The density of Si5GeN8 (Pm) should come to 3.687 g/cm³, within 0.005 g/cm³. The question is which biaxial strain in the (100) plane achieves this, and PBEsol calculations in VASP settle it. The calculations could be run only at -2.4, -1.6, -0.8 and 0 %.

At 0 %, the first calculation yields 3.580 g/cm³.

The result is too low. Basic physics says that stretching a crystal usually lowers its density. This makes -1.6 % the sensible next setting. It returns 3.652 g/cm³.

Following a straight line through the last two points leads to about -2.38 %. The nearest setting on offer is -2.4 %, and it yields 3.690 g/cm³.

It lies within the tolerance of the target. No further run is needed.